BiBrO (P4/nmm): finding the biaxial strain in the (001) plane that gives the wanted band gap

At what biaxial strain in the (001) plane does the band gap of BiBrO (P4/nmm) reach 2.017 eV, within 0.010 eV? We answer this with PBE+D3(BJ) calculations in VASP. Only a fixed set of settings can be run: 0, +0.8, +1.6 and +2.4 %.

We start at 0 %. The result is 2.167 eV. Since the first setting was at the end of the list and gave a value that is too high, the remaining settings all lie on one side. We take +1.6 %. The result is 2.021 eV. This is close enough to the target of 2.017 eV, and we stop after two runs.